### Screening crystals of space group Pbam by band gap on the k-point mesh

The aim is to find, among 10 crystals of space group Pbam, a crystal whose band gap on the k-point mesh is 5.20 eV within 0.10 eV. We use PBE+U in VASP and calculate one candidate at a time. Gaps under 0.1 eV are given as zero.

We already know the mean atomic mass of all candidates. It is listed here.

| candidate | mean atomic mass (u) |
|---|---|
| Na2NiF4 | 26 |
| Mn4Bi2O9 | 52 |
| Ba2Cr2O5 | 51 |
| Sr3Eu2Mg2P6 | 62 |
| V2Ga4O9 | 35 |
| Lu2Ni2O5 | 61 |
| GdRuB4 | 50 |
| Gd5Al2Sb6 | 121 |
| Eu2Sc2Pt7Si2 | 140 |
| Mn2Ga2In2O9 | 42 |

For crystals of space group Pbam, earlier results suggest that as the mean atomic mass rises, the band gap on the k-point mesh tends to fall. That helps in choosing which candidate to try.

1. The search begins with Mn4Bi2O9. Its calculated band gap on the k-point mesh is 0.00 eV.
2. That falls short. A crystal with a lower mean atomic mass is next, namely Na2NiF4 at 26 u, giving 5.21 eV.

That meets the target: Na2NiF4, with 5.21 eV, found after two runs.